**Finding the pressure that gives MgCN2 (R-3m) a wanted minimum direct gap**

This entry determines, by GLLB-SC calculations in GPAW, the pressure at which MgCN2 (R-3m) attains a minimum direct gap of 7.025 eV within 0.020 eV. Before these calculations I relaxed the crystal structures with a different method, r2SCAN. The available settings are limited to 0, 4, 8, 12 and 16 GPa. No other settings can be run.

At 0 GPa the result is 7.227 eV. I began at an extreme setting, and the value came out too high. That leaves the settings on a single side, and of these I take 4 GPa next. The result is 7.160 eV.

A straight line through the last two runs reaches the target at about 12.1 GPa. The nearest setting available is 12 GPa, which gives 6.984 eV. I choose 8 GPa next, a setting between 4 GPa and 12 GPa, whose results enclose the target. It yields 7.073 eV. I end the search without a match. Between 8 GPa and 12 GPa, two neighbouring settings, the result passes 7.025 eV, yet both fall outside the tolerance. Of the two, 12 GPa comes closest with 6.984 eV. Interpolating linearly, I place the target at about 10.2 GPa.